Which of 11 crystals of space group P4/mmm that contain oxygen has an elastic constant C44 of 95.1 GPa, within 3.0 GPa? The elastic constant C44 is calculated with SevenNet-l3i5 in SevenNet, one candidate at a time. The table below gives the formation energy of every candidate. These values come from earlier calculations.

```json
[
  {"candidate": "NaAgO", "formation energy (eV/atom)": -0.7115},
  {"candidate": "Sr6GaBiO2", "formation energy (eV/atom)": -1.4416},
  {"candidate": "Ce2TiAlO6", "formation energy (eV/atom)": -3.1439},
  {"candidate": "Sr2NbAlO6", "formation energy (eV/atom)": -2.8965},
  {"candidate": "SrCaRu2O6", "formation energy (eV/atom)": -1.6917},
  {"candidate": "Mg2HfTiO6", "formation energy (eV/atom)": -2.5416},
  {"candidate": "Sr2RuPbO6", "formation energy (eV/atom)": -1.6362},
  {"candidate": "KNb2BiO6", "formation energy (eV/atom)": -2.0266},
  {"candidate": "BaCaNb2O6", "formation energy (eV/atom)": -2.7096},
  {"candidate": "La2MgGeO6", "formation energy (eV/atom)": -2.7348},
  {"candidate": "Ba2CeNbO6", "formation energy (eV/atom)": -2.9234}
]
```

Earlier work on crystals of space group P4/mmm that contain oxygen shows a trend. A higher formation energy mostly comes with a lower elastic constant C44. The next candidate is chosen with this in mind.

For Ba2CeNbO6, the first candidate, the elastic constant C44 is 46.8 GPa.

This lies below the target. We therefore try Ce2TiAlO6, whose formation energy is lower, at −3.1439 eV/atom. Its result is 93.6 GPa.

This meets the target of 95.1 GPa, so the search ends here.